At which strain along [001] under uniaxial stress does the volume per atom of SrTe (rock salt) reach 37.5 Å³, within 0.1 Å³? We answer this with PBE calculations in Quantum ESPRESSO. We can only run the calculations at -2.4, -1.2, 0, +1.2 and +2.4 %.

At 0 %, the first result is 37.9 Å³.

Our value is too high, and stretching a crystal usually gives it more volume. The search therefore moves to -1.2 %, where we get 37.6 Å³. That result is close enough to the target of 37.5 Å³, and we stop after two runs.